In this example, runs with r2SCAN in VASP are made at different settings of biaxial strain in the (010) plane until the strain normal to the plane of In4NiAg6Au (Cm) lies within 0.200 % of 1.058 %. Runs can be carried out at -2, -1, +1 and +2 %, and at no other setting.

The first run, at +2 %, gives -2.062 %.

The value so far is too low. Since a crystal that is stretched in a plane usually gets thinner across it, the next setting is +1 %, which gives -1.074 %.

From a linear estimate based on the last two runs, the target should be reached at roughly -1.2 %. The nearest available setting is -1 %, so the next run is made there. It gives 1.054 %.

The result lies within the tolerance of the target value, and the search stops after three runs.